In this example we have 9 crystals of space group Pnnm and want to find one whose effective hole mass is 3.192 mₑ, within 0.040 mₑ. The effective hole mass is calculated for one candidate at a time, using PBE in VASP.

The table below lists the band gap of all candidates, taken from calculations done earlier.

| candidate | band gap (eV) |
|---|---|
| Mg3Al2S6 | 3.43 |
| Al2SiO5 | 4.84 |
| La4Se3N2 | 1.13 |
| Mg3B2S6 | 1.79 |
| Mg3B2Se6 | 1.31 |
| La4S3N2 | 1.18 |
| RuAs2 | 0.45 |
| La4Te3N2 | 0.71 |
| La4N2O3 | 1.75 |

Earlier results for crystals of space group Pnnm show that those with a larger band gap mostly have a larger effective hole mass as well, and we can use this to guide our choice.

We begin with Mg3B2Se6, whose effective hole mass comes out as 0.975 mₑ. This is too low, so we next try a crystal with a larger band gap: Al2SiO5, whose band gap is 4.84 eV. It gives 3.204 mₑ. This crystal therefore meets the target of 3.192 mₑ within the tolerance, and the search stops after two runs.